**Determination of the biaxial strain in the plane normal to [001] at which GaAs (zinc blende) attains a target volume per atom**

The question addressed was at which biaxial strain in the plane normal to [001] the volume per atom of GaAs (zinc blende) attains 21.98 Å³, within 0.04 Å³. It was answered by LDA calculations performed with the unnamed code. Runs are available at -3, -2.5, -1.5, -1, -0.5, 0, +0.5, +1.5, +2, +2.5 and +3 % only.

At +2.5 %, a value of 22.57 Å³ was obtained in the first run.

A value that is too high has been obtained up to this point. Since stretching a crystal usually gives it more volume, the setting +1.5 % is selected next, and the result is 22.34 Å³.

A linear estimate from the two most recent runs gives about -0.07 %. Since 0 % is the nearest available setting, it was used. The result was 21.98 Å³.

The target of 21.98 Å³ is thus met within the tolerance, and the search is ended after three runs.

All runs described above are listed in the table below in the order in which they were performed.

| strain (%) | volume per atom (Å³) |
|---|---|
| 2.5 | 22.57 |
| 1.5 | 22.34 |
| 0 | 21.98 |